The question is this. At which biaxial strain in the (001) plane does the in-plane stress of Hf4N3 (I4/mmm) reach 5.11 GPa, within 0.50 GPa? We answer it with calculations using PBEsol in the unnamed code. Not every setting can be computed. The runs are limited to -1, -0.5, +0.5 and +1 %.

A first calculation at +0.5 % gives 2.46 GPa.
Here the result is too low. Since more stretching needs more tensile stress, we can tell where to look rather than guess. The next run uses +1 %, and it yields 4.78 GPa.
This meets the target of 5.11 GPa within the tolerance. The search took two runs.